Adjusting the minimum optical phonon frequency of FeNi (P4/mmm) by varying the strain along [001] under uniaxial stress

To determine the strain along [001] under uniaxial stress at which FeNi (P4/mmm) attains a minimum optical phonon frequency of 164 cm⁻¹, within 1 cm⁻¹, a series of MACE-MPA-0 calculations was carried out in MACE. Calculations are available only at 0, +1, +2 and +3 %, so the search is confined to these settings.

The value obtained at 0 %, the starting point, is 168 cm⁻¹.

With the first run placed at one end of the range of settings and its result too high, the remaining candidates all lay on one side, and the following run, at +1 %, gave 164 cm⁻¹.

This lies within the tolerance, and the search ended there.